## Matching a target Debye temperature across crystals of 5 elements

We search 11 crystals of 5 elements for one with a Debye temperature of 274.16 K, within 20.00 K, and calculate each candidate in turn with MACE-MPA-0 in MACE.

The following table gives the mean nearest-neighbour distance of the candidates, taken from earlier calculations.

```
candidate      structure  mean nearest-neighbour distance (Å)
LuY3Si6N8O6           Cm                                1.801
VCoNiRuSi8            Cm                                2.331
ZnAlGa3CdO8          R3m                                1.985
ScAlGaInO6            R3                                1.961
NaLiHf4Bi2O12         Pm                                2.129
Cd2GeSnAsP3           Pm                                2.474
Al5Ni2CuPtIr          Cm                                2.480
Sc3ZnGaCdO8          R3m                                2.063
TiNbSiGeO8         I-4m2                                1.765
Y2Sc4AlInN8          P-1                                2.238
AlGa3InSbAs4          Cm                                2.522
```

Earlier results for crystals of 5 elements show that those with a larger mean nearest-neighbour distance mostly have a lower Debye temperature. We use this to guide the choice. Our first calculation, for Y2Sc4AlInN8, yields 679.66 K. Too high, so we pick AlGa3InSbAs4, with a larger mean nearest-neighbour distance of 2.522 Å, and get 261.52 K. This crystal matches the target of 274.16 K, and the search ends.